Finding the pressure that gives AlCu2Ag (R-3m) its target lattice parameter c

This part of the work searches over pressure for AlCu2Ag (R-3m) until its lattice parameter c matches 21.1171 Å to within 0.0400 Å, using PBE calculations in Quantum ESPRESSO. For now, the set of settings we can run is limited to 0, 4, 8 and 16 GPa.

We started at 4 GPa and got 20.9145 Å. So far the result is too low. Since pressure usually shortens the lattice parameters, we moved to 0 GPa next, and that gave 21.1293 Å.

This meets the target of 21.1171 Å within the tolerance, and the search is finished. For exactly 21.1171 Å, interpolation between the runs gives a setting of about 0.23 GPa.